Searching crystals of space group C2/m for a given density of states near the Fermi level

For 9 crystals of space group C2/m I look for a density of states near the Fermi level of 0.336 states/eV per atom, allowing 0.020 states/eV per atom. The density of states near the Fermi level is calculated in GPAW with PBEsol, one candidate after another. Before these calculations I relaxed the crystal structures with a different method, r2SCAN. For every candidate I already have the mean atomic mass, as the following table shows.

```json
[
  {"candidate": "WP2", "mean atomic mass (u)": 82},
  {"candidate": "Nb2S5", "mean atomic mass (u)": 49},
  {"candidate": "Zn5Te3Se2", "mean atomic mass (u)": 87},
  {"candidate": "Ti3Mo4", "mean atomic mass (u)": 75},
  {"candidate": "Ge3C", "mean atomic mass (u)": 57},
  {"candidate": "Nb3Mo4", "mean atomic mass (u)": 95},
  {"candidate": "Al6Cu2Rh", "mean atomic mass (u)": 44},
  {"candidate": "Ta3Mo4", "mean atomic mass (u)": 132},
  {"candidate": "AlCu", "mean atomic mass (u)": 45}
]
```

Earlier results for crystals of space group C2/m show that those with a higher mean atomic mass mostly have a higher density of states near the Fermi level, and I use this to guide the choice. For Ge3C, the first candidate, the result is 0.060 states/eV per atom. The value falls short of the target. Next comes WP2, with a higher mean atomic mass of 82 u, and it gives 0.287 states/eV per atom. On a straight line through the last two results the target lies at a mean atomic mass of about 87 u, so I go to Zn5Te3Se2, which comes nearest among the rest at 87 u. It yields 0.390 states/eV per atom. After three runs, I have not found a suitable crystal. The results and the search rule place the mean atomic mass of the wanted crystal between 82 u and 87 u, and no candidate left untried lies in that interval. The nearest value I obtained was 0.287 states/eV per atom, for WP2.